Among 15 crystals that contain silicon, I looked for one with a minimum direct gap of 1.0 eV (within 0.2 eV), calculating candidates one by one with MS2 in GPAW. Structural relaxation was carried out separately, with PBEsol, prior to these calculations.

For guidance, the table gives the known mean atomic mass of every candidate.

<table>
<tr><th>candidate</th><th>structure</th><th>mean atomic mass (u)</th></tr>
<tr><td>Sc2HfSiO7</td><td>Cm</td><td>37.1</td></tr>
<tr><td>CsRbSiI5Br</td><td>Imm2</td><td>106.8</td></tr>
<tr><td>ZrSiO4</td><td>I4_1/amd</td><td>30.6</td></tr>
<tr><td>SiGe2Sn</td><td>P-4m2</td><td>73.0</td></tr>
<tr><td>SnSiO4</td><td>I4_1/amd</td><td>35.1</td></tr>
<tr><td>ZrSiC2</td><td>P6_3mc</td><td>35.8</td></tr>
<tr><td>SnSiO4</td><td>I-4</td><td>35.1</td></tr>
<tr><td>SiO2</td><td>P3_221</td><td>20.0</td></tr>
<tr><td>SiSnC2</td><td>P-4m2</td><td>42.7</td></tr>
<tr><td>SiGeO4</td><td>C2</td><td>27.5</td></tr>
<tr><td>Si3Ge5SnPb</td><td>P1</td><td>77.3</td></tr>
<tr><td>SiGe</td><td>P-3m1</td><td>50.4</td></tr>
<tr><td>BaAl2Si2O8</td><td>P-3</td><td>28.9</td></tr>
<tr><td>ZrSiO4</td><td>P4/nbm</td><td>30.6</td></tr>
<tr><td>SiO2</td><td>I4_1/amd</td><td>20.0</td></tr>
</table>

Among crystals that contain silicon, a higher mean atomic mass has generally gone together with a smaller minimum direct gap in earlier results. The selection here is guided accordingly. For the first candidate, ZrSiO4 (I4_1/amd), the minimum direct gap comes out as 5.4 eV. That is too high, so the next candidate should have a higher mean atomic mass: Si3Ge5SnPb, at 77.3 u. It gave 0.8 eV. Si3Ge5SnPb meets the target with 0.8 eV, after two runs.